Density of Li13Sn5 (P-3m1) as a function of pressure, and where it meets the target

At what pressure does the density of Li13Sn5 (P-3m1) come to 3.488 g/cm³, within 0.040 g/cm³? The runs below, done with r2SCAN in the unnamed plane-wave code, answer this. Keep in mind that we can run it at 0, 3, 6 and 9 GPa, and at no other setting.

The first run, at 3 GPa, gave 3.806 g/cm³. Up to now the value is too high. It is known that pressure raises the density. Following that, the search moves on to 0 GPa, where the result is 3.504 g/cm³. That meets the target within the tolerance, so there was no need to go further. In all, the search used two runs.